## Matching a wanted density within a set of crystals that contain tellurium

We search 13 crystals that contain tellurium for a density of 4.025 g/cm³, within 0.100 g/cm³, running SevenNet-l3i5 in SevenNet for one candidate at a time. Here are the candidates with their known mean atomic masses:

| candidate | structure | mean atomic mass (u) |
|---|---|---|
| MgZn2Te3 | P3m1 | 90 |
| Na2ZnTe2 | P2_1/c | 73 |
| Ge2Pb2Te2SeS | Pmm2 | 116 |
| La2TeSO2 | C2/m | 78 |
| Hg4TeS3 | P-4m2 | 128 |
| RbTeSeO6 | Imma | 43 |
| BiSbTe3 | Immm | 143 |
| Zn5SnTe6 | P3m1 | 101 |
| CdTe | zinc blende | 120 |
| GeSnTeSe | R3m | 99 |
| Cd4Te2SeS | P4/mmm | 102 |
| Mg2Cd2TeSe3 | Pmm2 | 80 |
| HfTeO5 | Pnma | 55 |

Earlier results for crystals that contain tellurium show that those with a higher mean atomic mass mostly have a higher density. We use this to guide the choice.

For MgZn2Te3, the first crystal calculated, the density is 4.765 g/cm³.

The value is above the target. A lower mean atomic mass is therefore sought, and Na2ZnTe2 (73 u) is calculated next, giving 3.970 g/cm³.

The value is within the tolerance, so the search ends with this crystal after two runs.